A mean nearest-neighbour distance of 2.871 Å, within 0.006 Å, was sought for AgAuPdBi (R-3m) by varying the pressure. All runs were performed with r2SCAN in the unnamed code. Only the values 0, 5, 10 and 20 GPa can be sampled in the calculations.

A first run was made at 0 GPa and gave 2.909 Å.

The result up to this point was too high. This, together with the fact that pressure usually brings the atoms closer together, led to 5 GPa being calculated next, and 2.874 Å was obtained. The search was concluded at 5 GPa, where 2.874 Å meets the target, after two runs.